### Locating a crystal with a chosen maximum zone-centre phonon frequency without LO shift among crystals that contain magnesium

Among 10 crystals that contain magnesium, we seek one whose maximum zone-centre phonon frequency without LO shift equals 313 cm⁻¹ within 8 cm⁻¹. The maximum zone-centre phonon frequency without LO shift is computed with PET-OMat-S in UPET 0.3.1, for a single candidate per run. Previous calculations provide the bulk modulus of all candidates, and we summarise them in the table that follows.

<table>
<tr><th>candidate</th><th>structure</th><th>bulk modulus (GPa)</th></tr>
<tr><td>MgMnTe2</td><td>P3m1</td><td>36</td></tr>
<tr><td>MgBeCd2S4</td><td>P3m1</td><td>57</td></tr>
<tr><td>MgGa2Se4</td><td>I-42m</td><td>35</td></tr>
<tr><td>Mg2Hg3Pt3</td><td>Pm</td><td>45</td></tr>
<tr><td>Mg5TeSe3S</td><td>Imm2</td><td>44</td></tr>
<tr><td>MgZn4Te4Se</td><td>Imm2</td><td>42</td></tr>
<tr><td>MgHg3SeS3</td><td>R3m</td><td>48</td></tr>
<tr><td>Mg2Ge</td><td>antifluorite</td><td>51</td></tr>
<tr><td>MgCdS2</td><td>P3m1</td><td>54</td></tr>
<tr><td>MgTa11Si8</td><td>P4/m</td><td>190</td></tr>
</table>

Earlier results for crystals that contain magnesium show that those with a higher bulk modulus mostly have a higher maximum zone-centre phonon frequency without LO shift. This guides the choice of the next candidate. We begin with MgBeCd2S4. Result: 588 cm⁻¹. The value exceeds the target. A candidate with a lower bulk modulus is MgGa2Se4 (35 GPa), and its result is 273 cm⁻¹. Joining the two latest results by a straight line, we expect the target near a bulk modulus of 38 GPa. We take MgMnTe2, whose bulk modulus of 36 GPa is nearest, and obtain 262 cm⁻¹. Against expectation, the value for MgMnTe2 moved away from the target. We keep in mind that the bulk modulus is only a rough guide and carry on. We are below the target and go to a higher bulk modulus: the calculation for MgCdS2, with a bulk modulus of 54 GPa, yields 316 cm⁻¹. This value matches the target of 313 cm⁻¹, so the crystal is the one sought, and we stop here.